The strain along [010] under uniaxial stress at which the band gap of BiSBr (Pnma) reaches 3.11 eV, within 0.01 eV, was determined from PBE0@PBE calculations performed with GPAW 26.7.0. All calculations were performed on geometries previously relaxed with PBE+D3(BJ). Only the settings 0, +0.75, +1.5 and +2.25 % could be sampled in the calculations.

A first run at 0 % gave 3.21 eV. The first run sat at the edge of the available settings and exceeded the target. The search therefore moved inward to +1.5 %, where the result was 3.14 eV. The target is reached at about +2.14 % according to a straight line through the last two results. At +2.25 %, the closest available setting, 3.11 eV was found. The target of 3.11 eV is thus met within the tolerance, and the search was concluded after three runs.

All runs described above are listed in the following table in the order in which they were performed.

| strain (%) | band gap (eV) |
|---|---|
| 0 | 3.21 |
| 1.5 | 3.14 |
| 2.25 | 3.11 |